**The Debye temperature of crystals that contain antimony and the search for a wanted value**

We seek, among 12 crystals that contain antimony, a crystal with a Debye temperature of 363.59 K to within 8.00 K. Each candidate is calculated in turn with r2SCAN, using the unnamed plane-wave code. Earlier calculations provide the mean nearest-neighbour distance for every candidate, as collected below.

| candidate | structure | mean nearest-neighbour distance (Å) |
|---|---|---|
| PdSb | NiAs type | 2.76 |
| LaSb | rock salt | 3.28 |
| Al2GaInB2Sb6 | C2 | 2.53 |
| AlGa3Sb4 | P-4m2 | 2.66 |
| Al6SbAs4P | Cm | 2.44 |
| La4Bi3Sb | Pm-3m | 3.32 |
| LaZnSbO | P4/nmm | 2.56 |
| Al4SbAs2P | P3m1 | 2.46 |
| AlGaBSb3 | Imm2 | 2.51 |
| AlGa2In3Sb6 | C222 | 2.72 |
| Ga3InSb2As2 | Fmm2 | 2.55 |
| Ga3InSb4 | Amm2 | 2.68 |

Earlier results for crystals that contain antimony show that those with a larger mean nearest-neighbour distance mostly have a lower Debye temperature. This guides the choice among the candidates.

1. A first calculation, for Ga3InSb4, gives 244.70 K.
2. To raise the result, a crystal with a smaller mean nearest-neighbour distance is chosen, namely Al6SbAs4P at 2.44 Å, and it yields 395.33 K.
3. The last two results, read as a straight line, place the target at a mean nearest-neighbour distance of about 2.49 Å. This points to AlGaBSb3, the nearest of the remaining candidates at 2.51 Å, which gives 317.65 K.
4. The value is below the target, and the next candidate is therefore Al4SbAs2P, whose mean nearest-neighbour distance of 2.46 Å is smaller. Its result is 390.41 K.

With the value of 390.41 K for Al4SbAs2P as the nearest result, the search has reached its end. What has been computed so far, read together with the rule that shaped the search, requires a mean nearest-neighbour distance between 2.46 Å and 2.51 Å. Among the candidates still untried, none has a mean nearest-neighbour distance in that range.